**Choosing the pressure for a target volume per atom in Ta (bcc)**

For Ta (bcc), we search for the pressure that gives a volume per atom of 17.00 Å³, with a tolerance of 0.04 Å³. The calculations use PBEsol in Quantum ESPRESSO. The available settings are 0, 4, 8 and 12 GPa. Nothing in between can be computed.

We start at 0 GPa and get 17.61 Å³. We know that pressure lowers the volume per atom. With the current value too high, that points towards 8 GPa, and the run there gives 16.99 Å³.

The result lies within the tolerance, which completes the search. Between the runs, an interpolation puts exactly 17.00 Å³ at roughly 7.87 GPa.